Here the thickness of a film with (110) faces serves as the setting to be tuned. The goal is an ionisation energy of 5.182 eV for GaAs (zinc blende), within 0.002 eV, as calculated with r2SCAN in GPAW 26.7.0. The available runs cover the settings 4, 10, 16 and 22 Å. No other setting can be run.

The initial setting is 22 Å. It gives 5.176 eV. The first run was made at an extreme setting. Its result was too low. This left only the settings on one side as candidates. The next choice was 16 Å, which gave 5.181 eV. The target was 5.182 eV, and this result lies within the tolerance. The search therefore ends.